At which biaxial strain in the (001) plane does the mean nearest-neighbour distance of YFe2Si2 (I4/mmm) come to 2.428 Å, within a tolerance of 0.001 Å? To answer this, a series of PET-OMat-S calculations was run in UPET 0.3.1. Calculations are available only at -1, 0, +1 and +2 %, so the answer can be given only in terms of these settings.

Starting at +1 %, the first run returns 2.437 Å. The present value is too high. Given that stretching a crystal usually moves its atoms apart, the appropriate step is towards -1 %, and the run at that setting returned 2.420 Å. A straight line through the last two runs reaches the target at about -0.1 %. The nearest available setting is 0 %, which gives 2.428 Å. No further calculation is required, as this result already lies within the tolerance.

All of the calculations mentioned in this section are gathered in the following table, which preserves the order in which they were made.

```
strain (%)  mean nearest-neighbour distance (Å)
1                                         2.437
-1                                        2.420
0                                         2.428
```